### Share of S replaced by Se needed for a chosen band gap in HfSnS4 (Pc)

This search finds the share of S replaced by Se for which the band gap of HfSnS4 (Pc) equals 0.67 eV within 0.03 eV. Calculations: HSE06, VASP. The relaxed structures come from PBEsol. Calculations exist for 0, 12.5, 50 and 75 % and for no other settings.

At 50 %, the first run gives 0.45 eV.

The result is below the target. A single run cannot tell the direction, so the next one is at 75 %. It gives 0.33 eV.

The linear estimate is about 4 %. We use 0 %, the nearest setting, and obtain 0.99 eV.

Between 0 % and 50 % the value crosses the target. The next run, at 12.5 %, gives 0.67 eV.

This lies within the tolerance of the target. The search took four runs.